### Which of the crystals that contain carbon has the elastic constant C33 we want

Here's the question. We have 15 crystals that contain carbon. Which one has an elastic constant C33 of 365 GPa, within 20 GPa? We calculate the elastic constant C33 with PBE in VASP, one candidate at a time.

Each candidate has a known volume per atom from earlier calculations. They are listed below.

```
candidate	structure	volume per atom (Å³)
Hf2CO	R-3m	12.300
CdC6	P6/mmm	18.867
Zr3CN2	I4/mmm	12.455
Ta2NbC3	I4/mmm	11.244
GeC3	P-4m2	8.708
Si4GeC5	I-4m2	10.823
Zr2CN	P4/mmm	12.596
SnC3	P-4m2	10.406
HfSiC2	R3m	13.276
TiSiC2	P-4m2	11.871
Ta6CN2	P312	13.613
RbC8	P6/mmm	13.887
Hf2TaC3	I4/mmm	12.043
Hf3TiC2N2	P4mm	11.679
TiWC	P3m1	12.639
```

Here is a useful trend. Among crystals that contain carbon, when the volume per atom is larger, the elastic constant C33 is mostly lower. Earlier results show this. We follow it. For TiSiC2, the elastic constant C33 is 292 GPa. That's our starting point. Below target. Next is Si4GeC5, whose volume per atom is smaller, at 10.823 Å³. We get 365 GPa. This crystal fits. The search ends here.